### Adjusting biaxial strain in the (100) plane to reach a chosen strain normal to the plane for Ag2AuBi2 (Cmce)

Aim: find the biaxial strain in the (100) plane at which Ag2AuBi2 (Cmce) has a strain normal to the plane of 2.6 %, within 0.3 %. The runs use PET-OMAD-S in UPET 0.3.1. Runs can only be done at -2.4, -1.2, +1.2 and +2.4 %. Nothing in between is available.

First run at -1.2 %: 1.4 %. Current result too low. Physically, a crystal that is stretched in a plane usually gets thinner across it. That points towards -2.4 %, which returns 2.7 %. That is near enough to 2.6 %. Search finished after two runs.